### Searching crystals that contain titanium for a target formation energy

The formation energy of 10 crystals that contain titanium is calculated one by one with LDA in GPAW 26.7.0 until one comes within 0.100 eV/atom of -2.197 eV/atom.

The table below collects the mean nearest-neighbour distance of the candidates, as found in earlier calculations.

```
candidate,mean nearest-neighbour distance (Å)
TiN (rock salt),2.0886
TiSnPb2O6 (P4mm),2.0306
BaTiO3 (P4mm),2.0837
Ti2AlGa (Pmm2),2.7478
LaTiAlGeO6 (F-43m),2.0259
TiTa2N3 (P-6m2),2.1657
TiSiSe (P4/nmm),2.5521
Ti3Mo3C2N4 (P3m1),2.1226
TiWSi4 (F222),2.4880
Hf3Ti2SiC6 (P31m),2.0336
```

The search is guided by earlier results for crystals that contain titanium, in which those with a larger mean nearest-neighbour distance mostly also have a higher formation energy.

Starting with Ti2AlGa, the calculation gives -0.484 eV/atom.

The result lies above the target. The next candidate therefore has a smaller mean nearest-neighbour distance: TiWSi4, at 2.4880 Å, which gives -0.521 eV/atom.

This is too high, so a crystal with a smaller mean nearest-neighbour distance is next: BaTiO3, whose mean nearest-neighbour distance is 2.0837 Å. It gives -3.481 eV/atom.

The result lies below the target. The next candidate therefore has a larger mean nearest-neighbour distance: Ti3Mo3C2N4, at 2.1226 Å, which gives -1.057 eV/atom.

With the value too high, a candidate with a smaller mean nearest-neighbour distance follows. TiN, whose mean nearest-neighbour distance is 2.0886 Å, gives -2.146 eV/atom.

The search ends here, as this crystal is the one that was looked for.